### Finding the right share of Ga replaced by Al for the density of GaP (zinc blende)

Which share of Ga replaced by Al puts the density of GaP (zinc blende) at 2.81 g/cm³, allowing 0.09 g/cm³ either way? Runs with r2SCAN in VASP 6.6.1 provide the answer. The calculations could be run only at 0, 25, 50, 75 and 100 %.

We start at 100 %. The result is 2.35 g/cm³.
The first result, from an end of the range, was too low. All remaining settings lie on one side of it. The next choice is 50 %. That run returns 3.23 g/cm³.
A linear estimate from the last two runs puts the target near 74 %. We run at 75 %, the nearest setting. The result is 2.79 g/cm³.
That is within the tolerance, so the search ends here.